The task is to find the pressure at which Rb2O (antifluorite) has a minimum direct gap of 2.377 eV. A result within 0.020 eV counts. We use optB88-vdW in CP2K. Our choice is limited to 0, 0.5, 1, 1.5 and 2 GPa. Any other setting is outside what we can compute.

We start at 0 GPa. The result is 2.208 eV. The first run sat at the edge of the available settings. Its result was too low, so every remaining candidate lies on one side. We try 1 GPa and get 2.366 eV. That meets the tolerance. No further runs are needed.